Dependence of the mean nearest-neighbour distance of Ga4Tl4Se7S (Pm) on the biaxial strain in the (001) plane

This section determines the biaxial strain in the (001) plane that brings the mean nearest-neighbour distance of Ga4Tl4Se7S (Pm) to 2.553 Å, to within 0.001 Å, using rev-vdW-DF2 as implemented in VASP 6.6.1. Calculations are available only at the settings 0, +1, +2 and +3 %.

At 0 %, the first calculation yields 2.537 Å. The value so far is too low. Since stretching a crystal usually moves its atoms apart, the next run used +2 %, which gave 2.553 Å. This meets the target of 2.553 Å within the tolerance, and the search concludes after two runs.